The aim is to find, by calculation with PET-MAD-S 1.6 in UPET, the biaxial strain in the (100) plane for which the mean nearest-neighbour distance of Al2Ni (C2/m) equals 2.4788 Å within 0.0007 Å. Calculations are available at -1.5, -0.75, 0, +0.75 and +1.5 % and at no other settings.

The first run, at 0 %, gives 2.4752 Å. Because one result cannot indicate the direction, and this one lies below the target, a second point at +1.5 % is calculated. It comes out at 2.4692 Å. The linear estimate from the last two runs is about -0.90 %, and the nearest available setting, -0.75 %, yields 2.4787 Å. With this result inside the tolerance, the search stops here, having taken three runs.

Gathered here, in the order of their execution, are all the runs described in this section.

```
strain (%)	mean nearest-neighbour distance (Å)
0	2.4752
1.5	2.4692
-0.75	2.4787
```